Which of 9 crystals of the Cu3Au type that contain silver has an entropy at 298 K of 39 J/(K·mol of atoms), to within 1 J/(K·mol of atoms)? The entropy at 298 K is obtained candidate by candidate from PBEsol calculations in VASP. Values of volume per atom for the candidates, obtained in earlier calculations, are collected in the table below.

```
candidate  volume per atom (Å³)
Ag3Pb                      19.2
Al3Ag                      16.4
InAg3                      17.7
Ag3Ir                      15.8
AgMo3                      15.4
AgAu3                      16.9
AlAg3                      16.2
Ag3Au                      16.7
CaAg3                      19.8
```

Among crystals of the Cu3Au type that contain silver, a larger volume per atom has in earlier results mostly gone together with a higher entropy at 298 K, and the selection follows this relation.

The first candidate is AgMo3, with an entropy at 298 K of 32 J/(K·mol of atoms).

The value lies below the target. The search therefore moves to AgAu3, with a larger volume per atom of 16.9 Å³, and obtains 46 J/(K·mol of atoms).

By a linear estimate, the target corresponds to a volume per atom of about 16.1 Å³. AlAg3, whose volume per atom of 16.2 Å³ is nearest among the remaining candidates, yields 39 J/(K·mol of atoms).

This crystal thus meets the target of 39 J/(K·mol of atoms) within the tolerance and ends the search after three runs.